This search looks for the share of Ta replaced by Hf that brings the formation energy of Ta6In5 (P6_3/mmc) to 0.18 eV/atom within 0.02 eV/atom. All runs use SevenNet-0 in SevenNet. At present, the calculations can be carried out at 0, 25, 66.7, 75 and 100 % only.

At 66.7 %, the first result is −0.05 eV/atom. Next comes 0 %, because the value is too low and one run alone does not tell which way to go. This gives 0.19 eV/atom. The search is complete after two runs, since the value meets the tolerance.